The maximum atomic spin moment of FeNi3 (Cu3Au type) depends on the share of Ni replaced by Pt, and PBEsol runs in FLEUR are used to find where it reaches 3.185 μB, within 0.020 μB. Runs are available only at the following settings: 0, 33.3, 66.7, 83.3 and 100 %.

Starting at 0 %, the run returns 2.848 μB. With the first run at an end of the range and its value too low, only one direction is left to explore. The workflow continues with 33.3 %: 2.992 μB.

Drawing a straight line through the last two results puts the target near 78 %. The next run uses 83.3 % and gives 3.132 μB. The last step was in the right direction but short of the target. The run at 100 % yields 3.198 μB. With this result inside the tolerance, the workflow finishes after four runs.

Each run mentioned so far is listed below, ordered by the time it was made.

| share replaced (%) | max. spin moment of an atom (μB) |
|---|---|
| 0 | 2.848 |
| 33.3 | 2.992 |
| 83.3 | 3.132 |
| 100 | 3.198 |